## Adjusting the strain along [1-100] under uniaxial stress to reach a target volume per atom in Y2GaInO6 (P-6m2)

A value of the strain along [1-100] under uniaxial stress is looked for at which the volume per atom of Y2GaInO6 (P-6m2) lies within 0.008 Å³ of 13.492 Å³. The calculations are done in UPET with PET-OMat-S+D3(BJ). For this question, the settings at which runs can be carried out are -2, -1, 0, +1 and +2 %, and no others.

At 0 %, the first run gives 13.413 Å³. So far the result is too low. It is known that stretching a crystal usually gives it more volume. Accordingly, +2 % is tried next, and 13.496 Å³ is obtained. The target is therefore met within the tolerance, and the search ends here after two runs. For exactly 13.492 Å³, a setting of about +1.90 % would be needed, if the runs are interpolated.